The task is to determine the pressure that brings the density of ScInN2 (P4/mmm) to 6.62 g/cm³ within 0.02 g/cm³. All runs use PBEsol in VASP 6.6.1. Only the settings 0, 3, 6 and 12 GPa can be run.

The search starts at 0 GPa, which gives 6.53 g/cm³. The current value is too low. Since pressure raises the density, the next run uses 3 GPa. It gives 6.63 g/cm³. This satisfies the tolerance, so no further runs are needed. Total: two runs.